Which of 14 crystals that contain oxygen has a mean nearest-neighbour distance of 1.377 Å, within 0.040 Å? We calculated the mean nearest-neighbour distance for one candidate at a time with PBE+D3(BJ) in Quantum ESPRESSO.

For all candidates the mean atomic mass is already available:

```
candidate      structure  mean atomic mass (u)
GeO2               P-3m1                  34.9
AlHO2               Pnnm                  15.0
LiAsO3               R3m                  26.0
LiS2ClO2            Imm2                  23.1
InBrO               Pmmn                  70.2
Al2CO              F-43m                  20.5
GeSnCO              P3m1                  54.8
AlGa3Ag4Se4O4        R3m                  65.5
CdSnO2            P4/nmm                  65.8
BaSrO20             P422                  24.8
LuAl2BiO6          Fm-3m                  53.4
PbO                 Pbcm                 111.6
PbO               Pmn2_1                 111.6
KHg3O2              Pmma                 112.1
```

Among earlier results for crystals that contain oxygen, those with a higher mean atomic mass mostly have a larger mean nearest-neighbour distance, which guides the choice here.

For PbO (Pmn2_1), the first candidate, the mean nearest-neighbour distance is 2.253 Å. That is too high, so next is a crystal with a lower mean atomic mass: Al2CO, at 20.5 u. It gives 1.900 Å. The value is too high, so the next candidate, AlHO2, has a lower mean atomic mass (15.0 u). It yields 1.387 Å. So this is the one, and the search is complete after three runs.